## Which of the single layers has the wanted effective electron mass

Which of 12 single layers has an effective electron mass of 0.45 mₑ, within 0.02 mₑ? We calculate the effective electron mass for one candidate at a time with LDA (VWN) in FLEUR MaX-R8.1. PBE+D3(BJ) was used for the relaxation that preceded these calculations. Each candidate's band gap, taken from earlier calculations:

| candidate | band gap (eV) |
|---|---|
| CaClF | 3.28 |
| ZrSe2 | 0.30 |
| MgI2 | 3.49 |
| SnS2 | 1.39 |
| Bi2TeSe2 | 1.07 |
| PtS2 | 1.72 |
| Sb2S3 | 0.65 |
| ZrNCl | 1.87 |
| WS2 | 1.91 |
| In2TeSe | 1.01 |
| Sb2Te3 | 0.70 |
| MoS2 | 1.78 |

In single layers, a larger band gap tends to come with a larger effective electron mass. Earlier results show this, and it steers the next pick. We start with SnS2, which gives 0.37 mₑ. Since the value is too low, the next candidate has a larger band gap. That is MoS2, with 1.78 eV. Its result is 0.46 mₑ. The target was 0.45 mₑ, and this crystal meets it. We stop after two runs.